# Finding a crystal with a target Fermi velocity among crystals with the wurtzite structure

The aim is to find, among 10 crystals with the wurtzite structure, one with a Fermi velocity of 3.612 ×10⁵ m/s to within 0.080 ×10⁵ m/s. Each candidate is calculated in turn with r2SCAN in GPAW.

The table lists the mean nearest-neighbour distance for each candidate, taken from earlier calculations.

\begin{tabular}{lr}
\hline
candidate & mean nearest-neighbour distance (Å) \\
\hline
WAs & 2.513 \\
PtS & 2.322 \\
WC & 1.973 \\
WP & 2.382 \\
InS & 2.634 \\
WN & 1.990 \\
RuAs & 2.349 \\
PdO & 1.950 \\
PdTe & 2.588 \\
GaSi & 2.385 \\
\hline
\end{tabular}

Candidates are chosen using a trend seen in earlier results for crystals with the wurtzite structure. Those with a larger mean nearest-neighbour distance mostly show a higher Fermi velocity.

Starting with PtS, we obtain 4.449 ×10⁵ m/s. Since the value is above the target, we turn to WN, with a smaller mean nearest-neighbour distance of 1.990 Å. It returns 4.091 ×10⁵ m/s. To bring the value down, the next candidate has a smaller mean nearest-neighbour distance. This is PdO at 1.950 Å, giving 3.157 ×10⁵ m/s. Too low. The next choice is WC, whose mean nearest-neighbour distance of 1.973 Å is larger, and its result is 3.557 ×10⁵ m/s. The result is close enough to 3.612 ×10⁵ m/s, and this crystal completes the search.